Screening crystals of three elements for a target minimum direct gap

Among 12 crystals of three elements, one with a minimum direct gap of 1.7 eV to within 0.1 eV is sought. Candidates are calculated one after another, using LDA in VASP.

The candidates and their mean nearest-neighbour distance, known from earlier calculations, are as follows.

```
candidate,structure,mean nearest-neighbour distance (Å)
AlInO3,Cm,1.887
WTeS,P6_3mc,2.505
BiSeI,Pnma,2.894
MgZnTe2,P3m1,2.651
Al2GaAs3,I-4m2,2.439
GaAlN2,R3m,1.893
Mg2ZnO3,P2_1/m,2.080
CsLaO2,P4mm,2.410
SrSnO3,R-3c,2.133
Zn6SeS5,P3m1,2.305
TiAsCl,P3m1,2.468
Li3ClO,Pm-3m,2.050
```

Within crystals of three elements, earlier results associate a larger mean nearest-neighbour distance mostly with a smaller minimum direct gap, which guides the choice.

1. The first candidate is Li3ClO, with a calculated minimum direct gap of 4.7 eV.
2. Since the value exceeds the target, the search moves to a larger mean nearest-neighbour distance and takes BiSeI (2.894 Å). Its result is 1.4 eV.
3. Since the value falls short of the target, the search moves to a smaller mean nearest-neighbour distance and takes MgZnTe2 (2.651 Å). Its result is 1.3 eV.
4. Against the rule of thumb, MgZnTe2 lies further from the target than the previous candidate. The mean nearest-neighbour distance is therefore not the only factor, and the search goes on. With the value too low, the next choice is WTeS, whose mean nearest-neighbour distance of 2.505 Å is smaller. The calculation gives 1.5 eV.
5. From the last two results, a linear estimate locates the target at a mean nearest-neighbour distance of about 2.359 Å. CsLaO2, at 2.410 Å, is the closest candidate left and gives 1.2 eV.
6. The value for CsLaO2 runs counter to the rule of thumb and moves away from the target. Factors other than the mean nearest-neighbour distance evidently contribute, and further candidates are examined. With the value too low, the next choice is Zn6SeS5, whose mean nearest-neighbour distance of 2.305 Å is smaller. The calculation gives 1.6 eV.

This meets the target within the tolerance, and the crystal sought is thus identified.